Matching a chosen band gap within crystals that contain fluorine

Of 15 crystals that contain fluorine, one is sought whose band gap is 4.5 eV, within 0.3 eV. Runs use PBE in Elk, one candidate after another. The structures had been relaxed beforehand with PBEsol.

Below are the candidates and their already known mean atomic mass.

| candidate | structure | mean atomic mass (u) |
|---|---|---|
| LiGaF4 | P-43m | 25.44 |
| AgF | CsCl type | 63.43 |
| SrF2 | fluorite | 41.87 |
| KYF4 | R-3m | 34.00 |
| AgHF2 | R-3m | 36.72 |
| SnNF | half-Heusler | 50.57 |
| BaCdBiF | P4/nmm | 119.43 |
| CsBrF | I4/mmm | 77.27 |
| CsPbF3 | cubic perovskite | 79.42 |
| LiF | rock salt | 12.97 |
| RbIF2 | R-3m | 62.59 |
| SrCaF4 | P4/mmm | 33.95 |
| LaAgF4 | P-6m2 | 53.80 |
| Rb2MgF4 | I4/mmm | 38.75 |
| KLaF4 | P-6m2 | 42.33 |

Earlier results for crystals that contain fluorine show that those with a higher mean atomic mass mostly have a smaller band gap. This guides the choice here, though the rule is drawn from crystals that contain fluorine only. For SnNF, the first candidate, the band gap is 0.4 eV. Since the value is too low, LiF is chosen for its lower mean atomic mass of 12.97 u. Its result is 9.3 eV. Linear estimate from the last two results: a mean atomic mass of about 33.25 u. The closest remaining candidate is SrCaF4, at 33.95 u. It gives 7.1 eV. Too high. The next candidate should have a higher mean atomic mass, so KLaF4 (42.33 u) is tried. It gives 4.6 eV. This is the crystal that was looked for, so the search ends here.